## The effective electron mass of crystals that contain tantalum and the search for a wanted value

The question here is which of 12 crystals that contain tantalum has an effective electron mass of 0.28 mₑ, within 0.04 mₑ. The effective electron mass is calculated with r2SCAN in VASP 6.6.1, for one candidate at a time. For each of the candidates, the band gap has been determined in previous calculations. The values are as follows.

```json
[
  {"candidate": "TaSeN", "structure": "C2/m", "band gap (eV)": 0.60},
  {"candidate": "Ta2NbTl3B2O12", "structure": "Amm2", "band gap (eV)": 2.37},
  {"candidate": "Mg2TaN3", "structure": "C2/m", "band gap (eV)": 1.51},
  {"candidate": "Ta2Nb4S15", "structure": "Cm", "band gap (eV)": 0.48},
  {"candidate": "MgTa2O6", "structure": "Cmmm", "band gap (eV)": 3.01},
  {"candidate": "TaIrSn", "structure": "half-Heusler", "band gap (eV)": 1.18},
  {"candidate": "Lu3Y3Ta2O14", "structure": "C2", "band gap (eV)": 3.91},
  {"candidate": "Ta2Fe2BiSb", "structure": "P-4m2", "band gap (eV)": 1.06},
  {"candidate": "TaNbAl2O8", "structure": "C2", "band gap (eV)": 3.26},
  {"candidate": "NaLiTaNbSe6", "structure": "Amm2", "band gap (eV)": 1.04},
  {"candidate": "TaNbO5", "structure": "Pmm2", "band gap (eV)": 2.44},
  {"candidate": "TaRuP", "structure": "half-Heusler", "band gap (eV)": 0.77}
]
```

Among crystals that contain tantalum, a larger band gap has mostly gone together with a larger effective electron mass in earlier results. The search makes use of this tendency.

The first candidate is MgTa2O6, whose effective electron mass comes out as 0.98 mₑ.

The value is above the target, and the next candidate is therefore Ta2NbTl3B2O12, whose band gap of 2.37 eV is smaller. Its result is 0.73 mₑ.

The last two results, read as a straight line, place the target at a band gap of about 1.22 eV. This points to TaIrSn, the nearest of the remaining candidates at 1.18 eV, which gives 0.29 mₑ.

That agrees with 0.28 mₑ within the tolerance, so this crystal is the one we were looking for.